The goal is to find the biaxial strain in the (0001) plane at which the strain normal to the plane for BaAlGeH (P3m1) comes to 1.696 %, within 0.200 %. I ran PBEsol calculations in VASP at several settings. Runs are limited to -2, -1, +1 and +2 %, and no other settings are available.

Starting at +1 %, the result is −0.822 %. As the value is too low and a crystal that is stretched in a plane usually gets thinner across it, the search shifts to −2 %. That run gave 1.670 %. This one is inside the tolerance, which ends the search.